We have 9 crystals that contain tungsten and want one whose formation energy is -1.201 eV/atom, plus or minus 0.020 eV/atom. One candidate at a time, we calculate it with SevenNet-0+D3(BJ) in SevenNet. Each candidate's mean nearest-neighbour distance is already known from earlier calculations, and the table shows them.

| candidate | structure | mean nearest-neighbour distance (Å) |
|---|---|---|
| W2Mo2TeSe7 | P3m1 | 2.553 |
| BaWS4 | I4_1/a | 2.359 |
| WMoTe4 | Cm | 2.716 |
| WS2 | R3m | 2.410 |
| WMoSe4 | Pm | 2.531 |
| W4Te3Se5 | Cm | 2.578 |
| W2MoSe3S3 | Cm | 2.442 |
| W4Te3S5 | P3m1 | 2.522 |
| WSe2 | P6_3/mmc | 2.538 |

The choice is guided by earlier results for crystals that contain tungsten, in which a larger mean nearest-neighbour distance mostly came with a higher formation energy.

The first candidate is W2Mo2TeSe7, which gives -0.633 eV/atom. The value is above the target, so we move to BaWS4, with its smaller mean nearest-neighbour distance of 2.359 Å. It gives -1.194 eV/atom. So this crystal is the match, and the search ends after two runs.